For AlGaBAs3 (P3m1) I look for the biaxial strain in the (0001) plane that brings the density to 4.82 g/cm³, give or take 0.01 g/cm³, using LDA in GPAW. Runs are possible at -0.8, 0, +0.8 and +1.6 % only, so I have to work with those points.

The first setting I try is 0 %. Result: 4.77 g/cm³. The last result is too low, and stretching a crystal usually lowers its density. I therefore chose -0.8 % as the next setting. Result: 4.82 g/cm³. Close enough to 4.82 g/cm³. I stop the search after two runs.